Goal: find, among 15 crystals of space group Im-3m, a crystal whose elastic constant C11 is 139 GPa within 6 GPa. Calculations use PET-OMat-S in UPET, one candidate at a time. Formation energies for each candidate, from earlier calculations:

| candidate | formation energy (eV/atom) |
|---|---|
| Zn4CuRe3 | 0.45 |
| Hf4Ni7Ge6 | -0.58 |
| Al3Ni4Pt | -0.56 |
| Zr4Ni7Ge6 | -0.63 |
| Al4Co3Rh | -0.70 |
| Mn3Fe5 | 0.07 |
| TiAl3Co4 | -0.58 |
| Ti4Pd7Ge6 | -0.52 |
| Mn3Ni5 | -0.03 |
| Ti4Co3Ni | -0.37 |
| Hf4Pt7Ge6 | -0.64 |
| Mn7Co | 0.05 |
| Zn4Ni | -0.06 |
| Ti4Ni7Ge6 | -0.51 |
| AgS3 | 0.33 |

Among crystals of space group Im-3m, a higher formation energy has mostly gone with a lower elastic constant C11 in earlier results, so the choice is made with that in mind.

Ti4Ni7Ge6 is calculated first and gives 231 GPa.

Too high. Next is Mn3Fe5, which has a higher formation energy (0.07 eV/atom), giving 271 GPa.

So the rule of thumb fails for Mn3Fe5, whose result moved away from the target. Other factors besides formation energy are at work, and the search continues. With the value too high, Zn4CuRe3 comes next for its higher formation energy of 0.45 eV/atom, and it gives 137 GPa.

Found it. This crystal meets the tolerance after three runs.